## Finding the biaxial strain in the (001) plane that gives ZrHfN (Pm) a chosen in-plane stress

The aim is to find the biaxial strain in the (001) plane at which ZrHfN (Pm) has an in-plane stress of 4.7 GPa, to within 0.4 GPa. Each trial setting is calculated with PBEsol using VASP. Runs are available at -1.5, -0.75, +0.75 and +1.5 % and at no other settings.

A first calculation at −1.5 % returns −2.3 GPa. The value obtained so far is too low. Since more stretching needs more tensile stress, the next run uses −0.75 %, which gives −1.9 GPa. Since the last step helped but did not go far enough, we move on in the same direction to +0.75 %. The result is 2.4 GPa. Fitting a straight line through the last two runs, we expect the target near +1.55 %. The closest setting available is +1.5 %, and there the result is 4.8 GPa. With this result inside the tolerance, we stop after four runs.